The mean nearest-neighbour distance across crystals that contain nickel: locating a target value

Sequential r2SCAN calculations in VASP are used to identify, among 11 crystals that contain nickel, a crystal with a mean nearest-neighbour distance of 2.588 Å within 0.010 Å. Prior values of mean atomic mass for every candidate are given in the table below.

| candidate | mean atomic mass (u) |
|---|---|
| Al2Ni (C2/m) | 38 |
| NiRu3 (P-6m2) | 90 |
| LaNi3B2 (P6/mmm) | 56 |
| Al4CoNiPt2 (Pm) | 77 |
| TiNiSi4 (P4/mmm) | 36 |
| Ni2SnBi (P-6m2) | 111 |
| NiCuAu2Sn2 (Immm) | 126 |
| Ni2AuSn (F-43m) | 108 |
| Al3Ni2Pt (Fmm2) | 66 |
| NiCu (P4/mmm) | 61 |
| Co3NiSi4 (R3) | 43 |

Among crystals that contain nickel, previous calculations indicate that those with a higher mean atomic mass mostly have a larger mean nearest-neighbour distance, which is used to select the next candidate.

1. Starting with Ni2AuSn, the mean nearest-neighbour distance is 2.680 Å.
2. The next candidate, Al4CoNiPt2, has a lower mean atomic mass of 77 u, chosen because the last result was too high. Its result is 2.446 Å.
3. A linear estimate in mean atomic mass gives about 96 u. The best match left is NiRu3 (90 u), with 2.582 Å.

The crystal therefore matches the target of 2.588 Å within tolerance, after three runs.